Using r2SCAN in VASP 6.6.1, we search for the pressure that gives HfTiV4H8 (I-4) a density of 7.2 g/cm³, within 0.1 g/cm³. Only the settings 0, 4, 8 and 16 GPa were available for the calculations.

At 0 GPa, the first calculation gives 6.7 g/cm³. The value so far is too low. Since pressure raises the density, the next setting should lie on the side that corrects this, so we try 4 GPa, which gives 6.8 g/cm³. A straight line through the last two runs reaches the target at about 20.0 GPa. The nearest available setting is 16 GPa, which gives 7.2 g/cm³. That is close enough to the target of 7.2 g/cm³, and the search stops after three runs.

For reference, every run from this section is collected in the following table, in the order it was carried out.

\begin{tabular}{lr}
\hline
pressure (GPa) & density (g/cm³) \\
\hline
0 & 6.7 \\
4 & 6.8 \\
16 & 7.2 \\
\hline
\end{tabular}